This search looks for the shear strain between [110] and [001] that brings the basal-plane lattice thermal conductivity at 300 K of B2SbP (P-4m2) to 189.10 W/(m K) within 1.00 W/(m K), using UPET 0.3.1 with PET-MAD-S 1.6. You can choose from 0, +1.12, +2.25 and +3.38 %. Other settings cannot be run.

At +2.25 %, the first calculation comes out at 193.43 W/(m K). That is too high, and one run does not tell us which way to go, so we try 0 % next. It gives 209.72 W/(m K). The last step went the wrong way, so we turn around and try +3.38 %, on the other side. It gives 189.12 W/(m K). The result falls within the tolerance, which completes the search.

Every run so far appears in the table below, in the order in which it was made.

```
strain (%)  basal-plane lattice thermal conductivity at 300 K (W/(m K))
2.25                                                             193.43
0                                                                209.72
3.38                                                             189.12
```